### A screen of crystals that contain lead for a chosen mean nearest-neighbour distance

Among 12 crystals that contain lead, we looked for one with a mean nearest-neighbour distance of 2.6208 Å, within 0.0400 Å. The mean nearest-neighbour distance was calculated with r2SCAN+rVV10 in the unnamed plane-wave code, candidate by candidate.

For each candidate, the mean atomic mass was known in advance. The table gives it.

| candidate | mean atomic mass (u) |
|---|---|
| ZnGe4PbN2 (P-6m2) | 73.9 |
| BaPbPCl (Pmm2) | 102.7 |
| BaTi2PbO6 (Pmm2) | 53.6 |
| BaPbAsCl (Pmm2) | 113.7 |
| SnPb3Te4 (Pm-3m) | 156.3 |
| ZnSi4PbN2 (P-6m2) | 51.6 |
| La2ZrPbO6 (R32) | 67.2 |
| PbTe (rock salt) | 167.4 |
| SnPbTe2 (P4/mmm) | 145.3 |
| Sn3PbTe4 (Pm-3m) | 134.2 |
| BaPbNCl (Pmm2) | 98.5 |
| Pb2SeS (P4/mmm) | 131.4 |

For crystals that contain lead, earlier data linked mean atomic mass and mean nearest-neighbour distance. A higher mean atomic mass mostly came with a larger mean nearest-neighbour distance. That guided which candidate we tried.

We started with SnPbTe2. It gave 3.2067 Å.

The result was above the target. We chose BaPbNCl, whose mean atomic mass was lower at 98.5 u. It gave 2.6013 Å.

That was within the tolerance, so this crystal was the one sought. No more crystals were tried.